Films that contain arsenic: screening by work function

This section searches 9 films that contain arsenic for one whose work function is 4.992 eV, within 0.050 eV. Each candidate is calculated separately with r2SCAN in the unnamed code.

Earlier calculations give the following values of mean nearest-neighbour distance for the candidates.

```
candidate            crystal structure                     film  mean nearest-neighbour distance (Å)
BaCu4As2(10-10)                   R-3m                    3.6 Å                                2.460
CuAsS(001)                           –  11 Å, As at the surface                                2.216
Hf4BiAsP2(11-20)                 P-6m2                    5.6 Å                                2.538
CuGeAsSe(11-20)                    R3m                    5.9 Å                                2.374
CoNiAs2(11-20)                   P-3m1                    3.6 Å                                2.298
Nb2AsP(010)                       Imm2                   15.3 Å                                2.537
Al2CuAsSe2(100)                  I-4m2                    9.9 Å                                2.394
Ta5Nb10As6N9(10-10)                  –   7 Å, As at the surface                                2.299
Sc2Ta2GaAs(110)                   F222                    6.8 Å                                2.701
```

The choice was guided by a trend found in earlier results for films that contain arsenic: where the mean nearest-neighbour distance is larger, the work function is mostly smaller. The search begins with BaCu4As2(10-10), which gives 3.608 eV. This result is too low, so a crystal with a smaller mean nearest-neighbour distance is taken next: CuAsS(001), with 2.216 Å. It gives 4.957 eV. Its value lies within the tolerance, and it is thus the crystal sought.